LiV2O4 (spinel), in-plane stress. Want −3.51 GPa, within 0.30 GPa. Will scan biaxial strain in the (001) plane. r2SCAN calculations in VASP. The available settings are -1.5, -0.75, +0.75 and +1.5 %. Nothing in between can be run.

Run 1, at +0.75 %, gives 1.57 GPa.

−1.5 % is next, because more stretching needs more tensile stress and the value so far is too high. It gives −3.66 GPa. Close enough to −3.51 GPa. Search done after two runs.